This page records a search for the share of Si replaced by Ge that brings the density of FeSi2 (P4/mmm) to 7.5 g/cm³ (tolerance 0.1 g/cm³), using PBEsol as implemented in the unnamed plane-wave code. The setting may take the values 0, 25, 50, 75 and 100 % and no others.

The first run, at 100 %, gives 7.9 g/cm³.

The value from the first run, taken at an end of the range, was too high. Since the search cannot go further in that direction, it proceeds to 75 %, where the value is 7.3 g/cm³. Between the adjacent settings 75 % and 100 %, the results bracket the target of 7.5 g/cm³, yet both lie outside the tolerance. The best available choice is therefore 75 %, which gives 7.3 g/cm³. By linear interpolation, the target corresponds to about 83 %.